I sought the biaxial strain in the (001) plane at which the density of NiPt3Si4 (Pm) comes to 10.64 g/cm³ with a tolerance of 0.02 g/cm³, running PBE calculations in CP2K at several settings. Calculations are available only at the following settings: 0, +1, +2 and +3 %.

The run at 0 %, with which I began, gives 10.76 g/cm³. The value so far is too high. Since stretching a crystal usually lowers its density, I move to +1 %, which gives 10.65 g/cm³. This lies within the tolerance of the target, so I end the search here, after two runs.